At what biaxial strain in the (001) plane does the maximum zone-centre phonon frequency without LO shift of Al2NiRu (P4/mmm) reach 376 cm⁻¹, to within 1 cm⁻¹? We answer this with calculations using PBEsol in VASP 6.6.1. The setting cannot be varied freely here, because results can be obtained at -3, -2, -1 and 0 % and at no other values.

Starting at 0 %, we find 386 cm⁻¹.
The first run sat at the very edge of the available settings, and its value came out too high. That leaves only one direction in which to move, so the next run uses -2 %. The result is 379 cm⁻¹.
If the last two results are joined by a straight line, the target falls at about -2.9 %. We calculate at -3 %, the available setting nearest to it, and get 375 cm⁻¹.
The result is within the tolerance of the target, so we stop here, having made three runs.